I looked for the biaxial strain in the (001) plane at which ZrWO5 (Pm) has a density of 6.05 g/cm³, within 0.01 g/cm³. The runs used PBEsol in VASP. The calculations can only be done at -1, 0, +1 and +2 %, so those are the values to pick from.

The first run, at 0 %, gave 6.15 g/cm³. The value so far is too high. We know that stretching a crystal usually lowers its density. So I tried +2 % next. It gives 5.96 g/cm³.

From the last two runs, a linear estimate gives roughly +1.1 %. So I ran +1 %, the nearest setting. That gave 6.05 g/cm³. This lies within the tolerance of the target. The search took three runs.